**Finding the biaxial strain in the (110) plane that gives ScAl3 (Cu3Au type) the wanted mean nearest-neighbour distance**

For ScAl3 (Cu3Au type), we want the biaxial strain in the (110) plane at which its mean nearest-neighbour distance equals 2.806 Å within 0.006 Å. Runs with r2SCAN in the unnamed code settle this. Calculations were possible only at -4.5, -3, -1.5 and 0 %.

Starting with 0 %, we get 2.889 Å. The value so far is too high. Since stretching a crystal usually moves its atoms apart, the next setting should lie on the side that corrects this, so we try -1.5 %, which gives 2.846 Å.

Going by a straight line through the last two runs, the target lies at about -2.9 %. So the next run is at -3 %, the nearest possible setting, which gives 2.803 Å. With this result inside the tolerance, we can stop the search.

For reference, every run from this section is collected in the following table, in the order it was carried out.

| strain (%) | mean nearest-neighbour distance (Å) |
|---|---|
| 0 | 2.889 |
| -1.5 | 2.846 |
| -3 | 2.803 |